PBEsol calculations in Quantum ESPRESSO are used to find at which biaxial strain in the (0001) plane the phonon-limited electron mobility at 300 K normal to the strained plane of ZnO (wurtzite) equals 227.9 cm²/(V s), within 3.0 cm²/(V s). Mobilities combine HSE06 bands (VASP) with GGA electron–phonon couplings (Quantum ESPRESSO). The accessible settings are limited to 0, +1.2, +2.4 and +3.6 %, and no intermediate values can be run.

At 0 %, the first run gives 267.5 cm²/(V s).

With the first run at the end of the available range and its result too high, all remaining candidates lie on one side. +2.4 % is tried next and gives 226.0 cm²/(V s). This meets the target of 227.9 cm²/(V s) within the tolerance, and no further runs are needed after two runs.